**Finding the strain along [001] under uniaxial stress that brings Nb3WC2 (Cm) to a chosen uniaxial stress**

At which strain along [001] under uniaxial stress does the uniaxial stress of Nb3WC2 (Cm) reach 2.9 GPa, within 0.4 GPa? Calculations with r2SCAN in VASP answer this. Only the settings -1, -0.5, +0.5 and +1 % are available for calculation.

At +0.5 %, the calculation returns 1.9 GPa.

The current value is too low. It is known that more stretching needs more tensile stress, so the search shifts to +1 % and finds 3.7 GPa. No setting meets the target. The neighbours +0.5 % and +1 % bracket 2.9 GPa, but both miss it by more than the tolerance allows. Of the two, +1 % comes closest with 3.7 GPa, and a straight line between them crosses the target near +0.78 %.